# Screening of crystals of space group P4/nmm that contain nitrogen for a chosen transverse speed of sound

I wanted to find which of 11 crystals of space group P4/nmm that contain nitrogen has a transverse speed of sound of 3.592 km/s, within 0.060 km/s, calculating the transverse speed of sound for one candidate at a time with PET-MAD-S 1.6 in UPET 0.3.1.

The candidates and their known mean atomic mass are as follows.

```json
[
  {"candidate": "YInN2", "mean atomic mass (u)": 57.9},
  {"candidate": "ZrHfN2", "mean atomic mass (u)": 74.4},
  {"candidate": "RuWN", "mean atomic mass (u)": 99.6},
  {"candidate": "TiInN2", "mean atomic mass (u)": 47.7},
  {"candidate": "ZrWN", "mean atomic mass (u)": 96.4},
  {"candidate": "ScInN2", "mean atomic mass (u)": 46.9},
  {"candidate": "TaNbN", "mean atomic mass (u)": 96.0},
  {"candidate": "VWN", "mean atomic mass (u)": 82.9},
  {"candidate": "TiNbN2", "mean atomic mass (u)": 42.2},
  {"candidate": "CaPdBN", "mean atomic mass (u)": 42.8},
  {"candidate": "HfTiN2", "mean atomic mass (u)": 63.6}
]
```

Earlier results for crystals of space group P4/nmm that contain nitrogen show that those with a higher mean atomic mass mostly have a lower transverse speed of sound. I use this to guide the choice.

Starting candidate: TiInN2, result 4.263 km/s.

To bring the value down, I picked ZrHfN2, with a higher mean atomic mass (74.4 u), and got 3.579 km/s.

This is the crystal the search was meant to find, and no further candidates need checking.